We searched 13 crystals of space group P6_3/mcm that contain gallium for a crystal whose formation energy equals -0.331 eV/atom to within 0.020 eV/atom, calculating one candidate at a time with PBE in VASP. Previously calculated values of the volume per atom for the candidates are summarised below.

| candidate | volume per atom (Å³) |
|---|---|
| Ti2V3Ga3 | 15.2 |
| Cr5Ga3Ag | 14.3 |
| Sr6GaN5 | 21.3 |
| Hf3V2Ga3 | 17.2 |
| Ca6GaN5 | 17.7 |
| Mn5Ga3B | 12.4 |
| Zr3V2GaSn3 | 19.5 |
| Hf3Mn2Ga3 | 16.9 |
| Zr5Ga3Co | 19.1 |
| Hf2Ti3GaNi3 | 16.0 |
| V5AlGa3 | 14.2 |
| Ba6GaN5 | 25.1 |
| V2Mn3Ga3 | 14.7 |

For crystals of space group P6_3/mcm that contain gallium, previous results indicated that a larger volume per atom was mostly accompanied by a lower formation energy. This trend was used to choose the next candidate.

Starting with Ca6GaN5, we obtained -0.802 eV/atom.

The value was below the target. A crystal with a smaller volume per atom, Mn5Ga3B at 12.4 Å³, was calculated next and yielded -0.115 eV/atom.

From the last two results, a straight line indicated a volume per atom of about 14.1 Å³. Of the crystals not yet calculated, V5AlGa3 (14.2 Å³) was closest and gave -0.156 eV/atom.

The result was too high, so a crystal with a larger volume per atom was chosen next: Hf3Mn2Ga3, with a volume per atom of 16.9 Å³. It gave -0.333 eV/atom.

This matched the target of -0.331 eV/atom within the tolerance, so this crystal was the one being looked for.